Setting the mean nearest-neighbour distance of TiCoMo (Ima2) by varying the biaxial strain in the (100) plane

The aim here is to find the biaxial strain in the (100) plane at which the mean nearest-neighbour distance of TiCoMo (Ima2) comes to 2.465 Å, within 0.001 Å. Each step is a PBEsol calculation run in VASP. Calculations are available only at -1.2, 0, +1.2 and +2.4 %, so the answer has to be one of these settings.

Starting at 0 %, we find 2.468 Å. At present the result is too high. We know that stretching a crystal usually moves its atoms apart, and this points towards -1.2 %. That setting gives 2.465 Å. We have thus reached 2.465 Å within the tolerance, and the search finishes here.